Target for this series: a density of states near the Fermi level of 0.546 states/eV per atom for TaCrSe2S2 (P3m1), within 0.004 states/eV per atom, by adjusting the biaxial strain in the (0001) plane. Calculations are done with rev-vdW-DF2 in VASP. No settings other than -1.5, -0.75, 0, +0.75 and +1.5 % could be computed in this series.

The first run, at 0 %, gave 0.512 states/eV per atom.

As the value is too low and the direction is not yet known, a second point was calculated at +0.75 %. The result was 0.543 states/eV per atom. The target is reached at +0.75 %, with 0.543 states/eV per atom, after two runs.